The target is a density of 5.670 g/cm³ ± 0.070 g/cm³ for Si3Ge3N8 (Pm). The share of Si replaced by Sn is varied and each setting is evaluated with r2SCAN in the unnamed code. Calculations are available only at the following settings: 0, 33.3, 66.7 and 100 %.

At 0 %, the initial calculation yields 4.337 g/cm³. An extreme setting was tried first. Its result was too low, which leaves only the settings on one side of it. Of these, 66.7 % is run next and gives 5.298 g/cm³. Taking the last two results as linear gives about 93 % for the target. The nearest available setting is 100 %, with 5.642 g/cm³. As this is within tolerance of the target value, no further runs are needed.